The 13 crystals that contain germanium are searched for a minimum direct gap of 3.43 eV, within 0.20 eV, by calculating one candidate at a time with r2SCANh in VASP 6.6.1. Structures had been relaxed with PBEsol before these calculations. The table gives the mean atomic mass, already known, for every candidate.

| candidate | mean atomic mass (u) |
|---|---|
| Si2GeO6 (C2) | 25.0 |
| Ge2N2O (Cmc2_1) | 37.9 |
| Si5Ge (I-4m2) | 35.5 |
| Zn2GeO4 (I-42d) | 38.2 |
| GeO2 (Fd-3m) | 34.9 |
| HfGeO4 (P-4m2) | 52.5 |
| HfGeO4 (P-42_1m) | 52.5 |
| ZrGeO4 (Pc) | 38.0 |
| Ge2SeSO6 (Pm) | 35.2 |
| GeO2 (P3_221) | 34.9 |
| ZnGeAs2 (I-42d) | 72.0 |
| Si2GeO6 (C222) | 25.0 |
| MgGeAs2 (I-42d) | 61.7 |

Earlier results for crystals that contain germanium show that a higher mean atomic mass mostly goes with a smaller minimum direct gap. This guides the choice among the candidates.

ZnGeAs2 comes first and gives 1.08 eV. Too low. Next is HfGeO4 (P-4m2), whose mean atomic mass is lower at 52.5 u, giving 2.43 eV. This is too low, so a crystal with a lower mean atomic mass comes next: ZrGeO4, with 38.0 u. It gives 5.12 eV. Too high, hence a higher mean atomic mass. Zn2GeO4, at 38.2 u, gives 3.46 eV. This crystal meets the target 3.43 eV within the tolerance and ends the search after four runs.